Choosing from crystals that contain iodine by band gap

The question is which of 11 crystals that contain iodine has a band gap of 2.190 eV, within 0.200 eV. The band gap is calculated with mBJ in VASP, one candidate at a time. Structure relaxation was done earlier, with PBEsol. The mean atomic mass of each candidate is already known and is listed below.

| candidate | mean atomic mass (u) |
|---|---|
| Sr2IN (R-3m) | 79.0 |
| CsRbPb2I6 (P4/mmm) | 139.4 |
| CsNaI2O8 (R-3m) | 44.8 |
| Sr2PI (R-3m) | 83.3 |
| CsGeI3 (R3m) | 117.2 |
| Na4ICl3 (Pm-3m) | 40.7 |
| CaMgAsI (Pmm2) | 66.6 |
| LiI (rock salt) | 66.9 |
| Rb2PtI6 (Fm-3m) | 125.3 |
| Sc2BiIO4 (P4/mmm) | 61.2 |
| KNaI2O8 (R-3m) | 37.0 |

The choice of candidates rests on earlier results for crystals that contain iodine: those with a higher mean atomic mass mostly have a smaller band gap.

KNaI2O8 comes first. The calculation gives 4.978 eV. The value is too high, so a higher mean atomic mass is needed. Sr2IN, at 79.0 u, gives 2.661 eV. A straight line through the last two results puts the target at a mean atomic mass of about 87.5 u. Of those left, Sr2PI comes nearest (83.3 u), and it gives 2.244 eV. This crystal is the one being sought, so the search ends after three runs.